Among 9 films that contain cadmium, we seek one whose ionisation energy is 5.707 eV, to within 0.020 eV. Runs in SIESTA with PBE+D3 give the ionisation energy candidate by candidate. Each candidate already has a calculated mean nearest-neighbour distance. The values are these:

```
candidate          crystal structure   film  mean nearest-neighbour distance (Å)
CdS(110)                 zinc blende  6.2 Å                                 2.51
MgZn3CdSe5(11-20)                R3m  6.1 Å                                 2.48
CdO(110)                 zinc blende  5.4 Å                                 2.15
ZnCdTeSe(11-20)                  R3m  6.4 Å                                 2.56
CdSO4(100)                    Pmn2_1  9.9 Å                                 1.64
Cd4SeS3(010)                      Cm  8.5 Å                                 2.52
CdHgTeS(11-20)                   R3m  6.6 Å                                 2.61
CdHgSeS(11-20)                   R3m  8.5 Å                                 2.55
Cd2PI(11-20)                     R3m  4.3 Å                                 2.58
```

Among films that contain cadmium, earlier results show that a larger mean nearest-neighbour distance mostly goes with a lower ionisation energy. This guides the choice.

For CdSO4(100), the first candidate, the calculation gives 7.361 eV. The value is too high. Next comes MgZn3CdSe5(11-20), with a larger mean nearest-neighbour distance of 2.48 Å, and it gives 5.717 eV. The value falls within the tolerance, which makes this the crystal the search looks for.